**Which of the crystals that contain iron had the wanted density**

Which of 13 crystals that contain iron had a density of 11.92 g/cm³, within 0.30 g/cm³? The density was calculated for one candidate at a time with PBE in the unnamed plane-wave code. The mean atomic mass was already known for every candidate, as the table below lists.

```
candidate     structure  mean atomic mass (u)
Fe3Ni2Pd4Si3      P-3m1                  66.2
FePd          CsCl type                  81.1
AlFeCo2          P4/mmm                  50.2
Mn2Fe2Ni5Pt        P4mm                  71.0
Fe3O4             Fd-3m                  33.1
FeNi4Ir2Ge       P4/mmm                  93.5
Fe3NiPt            P2/c                  84.3
Lu2Fe3Si5          Ibam                  65.8
FeNiW6             Pm-3                 152.2
FeS               I-4m2                  44.0
FeNi3PtRu3        P-4m2                  91.3
FeSnBi2O6            Cm                  68.9
Fe7NiN2          P4/mmm                  47.8
```

This rule held for crystals that contain iron in earlier results: those with a higher mean atomic mass mostly had a higher density. It shaped the order of the search.

1. First came FeSnBi2O6, and its density turned out to be 7.60 g/cm³.
2. With the result too low, the next pick was FeNi4Ir2Ge, whose mean atomic mass was higher at 93.5 u. It gave 12.50 g/cm³.
3. A linear estimate from the last two results pointed to a mean atomic mass of roughly 90.6 u. The closest candidate left was FeNi3PtRu3 (91.3 u), which gave 11.92 g/cm³.

This was the crystal in question, since its value lay within the tolerance of the target.